For BaZrSeO2 (P4/mmm), the pressure was sought at which the mean nearest-neighbour distance equals 2.3776 Å to within 0.0030 Å, using the unnamed code with PBEsol. Of all conceivable settings, runs are possible only at 0, 2.5, 5 and 10 GPa.

An initial calculation at 0 GPa resulted in 2.4115 Å. Because pressure usually brings the atoms closer together, a result that is too high indicates on which side the next setting lies. 5 GPa was therefore run, giving 2.3795 Å. The target of 2.3776 Å is thereby met within the tolerance, and the search was stopped.